Runs with SevenNet-0 in SevenNet 0.13.0 are used to find the pressure that brings the lattice parameter a of Fe2Ni5Ir (I4/mmm) to 4.9062 Å, within 0.0060 Å. The choice is limited to 0, 4, 8 and 16 GPa, since runs are possible only there.

The first run, at 0 GPa, gives 5.0277 Å. 4 GPa comes next and gives 4.9944 Å. It was chosen because the value so far is too high and pressure usually shortens the lattice parameters. A linear estimate from the last two runs puts the target near 14.6 GPa. The closest available setting is 16 GPa, which gives 4.9044 Å. That is close enough to 4.9062 Å. The search needed three runs in all.

The complete set of runs, in chronological order, is given in the table.

| pressure (GPa) | a (Å) |
|---|---|
| 0 | 5.0277 |
| 4 | 4.9944 |
| 16 | 4.9044 |